Calculations with vdW-DF-C09 in SIESTA 5.4.2 determine at which pressure the mean nearest-neighbour distance of FeNiPd2 (P2/m) reaches 2.598 Å, to within 0.002 Å. Calculations are available only at 0, 4, 8 and 12 GPa.

The search starts at 0 GPa, which gives 2.608 Å. The current value is too high, and pressure usually brings the atoms closer together. This points to 4 GPa as the next setting. It gives 2.597 Å. This matches the target within the tolerance. The search ends here, after two runs. An interpolation between runs puts the setting for exactly 2.598 Å near 3.64 GPa.